**Tuning the density of FeSbO4 (Cmmm) by strain along [010] under uniaxial stress**

For FeSbO4 (Cmmm), the strain along [010] under uniaxial stress that gives a density of 5.922 g/cm³, within 0.008 g/cm³, is sought with r2SCAN calculations in the unnamed plane-wave code. Only the settings -1.2, 0, +1.2 and +2.4 % are available for runs.

At -1.2 %, the result is 6.073 g/cm³. The value so far is too high. Since stretching a crystal usually lowers its density, the next run uses +1.2 %, which gives 5.970 g/cm³.

The last two runs, joined by a straight line, point to about +2.3 %. +2.4 % is the closest available and gives 5.919 g/cm³. The result lies within tolerance, and the search is complete after three runs.